Setting the shear strain between [110] and [001] to get the target minimum direct gap for SiGe (zinc blende)

I wanted to find the shear strain between [110] and [001] at which SiGe (zinc blende) has a minimum direct gap of 1.366 eV (tolerance 0.010 eV), so I ran VASP with PBEsol at several settings. The settings available to me are 0, +1.12, +2.25 and +3.38 %, and nothing in between.

The first calculation was at 0 %. It came out at 1.643 eV.
The value from my first run was too high, and that run had used the last setting available in that direction. That left one side only, so I tried +2.25 % and got 1.485 eV.
From a linear estimate based on the last two results, the target should lie near +3.9 %. I ran the closest available setting, +3.38 %, and got 1.371 eV.
This is close enough to 1.366 eV, and the search ended with that run.